Among 14 crystals of space group R-3m, we looked for one with a bulk modulus of 48.8 GPa, within 1.0 GPa. The bulk modulus was calculated with rev-vdW-DF2 in VASP 6.6.1, candidate by candidate.

Each candidate had a volume per atom from previous calculations. These values are listed below.

<table>
<tr><th>candidate</th><th>volume per atom (Å³)</th></tr>
<tr><td>FeCl2</td><td>20.399</td></tr>
<tr><td>As4Se3</td><td>22.748</td></tr>
<tr><td>HgCl2</td><td>25.871</td></tr>
<tr><td>SnPbBr4</td><td>34.724</td></tr>
<tr><td>MgGa2Se4</td><td>24.476</td></tr>
<tr><td>La2GeBr2</td><td>33.199</td></tr>
<tr><td>SnPbCl4</td><td>30.027</td></tr>
<tr><td>Sb2Se3</td><td>27.049</td></tr>
<tr><td>As</td><td>21.943</td></tr>
<tr><td>SnPbI4</td><td>41.650</td></tr>
<tr><td>La2GeCl2</td><td>30.352</td></tr>
<tr><td>As2Te2Se</td><td>26.563</td></tr>
<tr><td>Sb2Te3</td><td>32.663</td></tr>
<tr><td>Sb4Se3</td><td>28.234</td></tr>
</table>

We relied on a trend seen in crystals of space group R-3m. Where the volume per atom was larger, the bulk modulus was mostly lower. The next candidate was picked on that basis.

1. The search began with Sb2Se3, which gave 38.5 GPa.
2. The result was below the target. We chose As, whose volume per atom was smaller at 21.943 Å³. It gave 48.9 GPa.

With 48.9 GPa, As was close enough to 48.8 GPa. The search used two runs.